For Mg2TiGeO6 (R3), the biaxial strain in the (0001) plane that brings the mean nearest-neighbour distance to 1.913 Å within 0.001 Å was sought through calculations with PBEsol in VASP. Results can be obtained at 0, +0.5, +1 and +1.5 %, and at no other settings.

The calculation at 0 %, the first of the series, gave 1.903 Å. The result up to this point was too low. This, together with the fact that stretching a crystal usually moves its atoms apart, led to +1 % being calculated next, and 1.912 Å was obtained. At +1 %, the result of 1.912 Å satisfies the target of 1.913 Å, so that two runs sufficed.